At which biaxial strain in the (110) plane does BaFe2AsP (I4mm) reach an in-plane stress of -6.36 GPa, within 0.60 GPa? Runs with PBEsol in VASP 6.6.1 answer this. Only -3, -1.5, +1.5 and +3 % are open for calculation.

At +3 % the result is 4.97 GPa. Current result: too high. Because more stretching needs more tensile stress, -1.5 % is the setting to try next. The run gives -3.08 GPa. Straight-line estimate: -3.3 %. Next run at -3 %, the nearest available, returns -6.60 GPa. This result is close enough to -6.36 GPa, and the search ends.